Which of 11 crystals of space group Imm2 has a formation energy of -1.3147 eV/atom, within 0.0800 eV/atom? The candidates were calculated one at a time with PBEsol in Quantum ESPRESSO to answer this. Known from earlier work, the volume per atom of each candidate appears in the table below.

```
candidate   volume per atom (Å³)
NbVN2                      9.569
Ga5P4N                    18.056
Cu2GeSe3                  21.101
In3As2P                   27.221
AlInSbAs3                 28.007
CsRbPbI5Br                41.808
Sc2Al2GaN5                12.057
Cd2ReC2                   18.247
GeSn2Pb3                  35.708
HfTiNbN3                  10.455
ZrTiNbN3                  10.553
```

For crystals of space group Imm2, previous results indicate that the formation energy is mostly higher when the volume per atom is larger, and the search made use of this. The search begins with Cd2ReC2, which gives a formation energy of 1.0839 eV/atom. Being too high, the result leads to NbVN2, a candidate with a smaller volume per atom of 9.569 Å³. Its calculation gives -1.3370 eV/atom. NbVN2 meets the target with -1.3370 eV/atom, close to -1.3147 eV/atom, after two runs in all.